We search 10 crystals of space group I-4 that contain oxygen for a density of 6.259 g/cm³, within 0.200 g/cm³, and calculate the density for one candidate at a time with SevenNet-0+D3(BJ) in SevenNet. Before the search, we collect the known mean atomic mass of every candidate in a table.

| candidate | mean atomic mass (u) |
|---|---|
| BPO4 | 17.63 |
| SiGeSn2O8 | 38.84 |
| ZrHf2TiO8 | 52.01 |
| ZrHfSi2O8 | 37.82 |
| HfTi2SnO8 | 43.41 |
| ZrTiGe2O8 | 34.36 |
| BSbO4 | 32.76 |
| BAsO4 | 24.95 |
| BNO4 | 14.80 |
| CsLiTeO4 | 47.35 |

Among crystals of space group I-4 that contain oxygen, a higher mean atomic mass mostly goes with a higher density, according to earlier results. This guides which candidate I pick next. We start with ZrTiGe2O8, whose density comes out at 5.623 g/cm³. This is below the target, so we pick a crystal with a higher mean atomic mass next: SiGeSn2O8, with a mean atomic mass of 38.84 u. It gives 6.281 g/cm³. This matches 6.259 g/cm³ within the tolerance, so the search ends here after two runs.